The strain along [100] under uniaxial stress at which the density of WMoSi3Ge (Cm) equals 8.458 g/cm³ within 0.010 g/cm³ is sought. Calculations are carried out with PET-OMat-S in UPET. The available settings are limited to 0, +1.5, +3 and +4.5 %, and no runs are possible at other values.

The search is started at +1.5 %, where 8.530 g/cm³ is found. The next setting is +4.5 %, since the value so far is too high and stretching a crystal usually lowers its density. The run with +4.5 % returns 8.375 g/cm³. From a linear estimate based on the last two results, the target is expected near +2.9 %. The closest setting that can be used is +3 %, where 8.452 g/cm³ is obtained. The target is thereby met within the tolerance, so no further runs are made.